## Finding the biaxial strain in the (0001) plane that gives InN (wurtzite) a chosen density

At which biaxial strain in the (0001) plane does the density of InN (wurtzite) come to 6.71 g/cm³, within 0.01 g/cm³? This is answered with calculations using PET-OMat-S in UPET. At settings other than -2.4, -1.6, -0.8 and 0 %, no runs could be done.

The first run, at 0 %, gives 6.65 g/cm³. Up to this point the value was too low. It is known that stretching a crystal usually lowers its density, so the search moved to -1.6 % and obtained 6.79 g/cm³. A linear estimate from the last two runs puts the target at about -0.69 %, so the next run is at -0.8 %, the nearest setting available. It gives 6.71 g/cm³. This meets the target within the tolerance, which ended the search.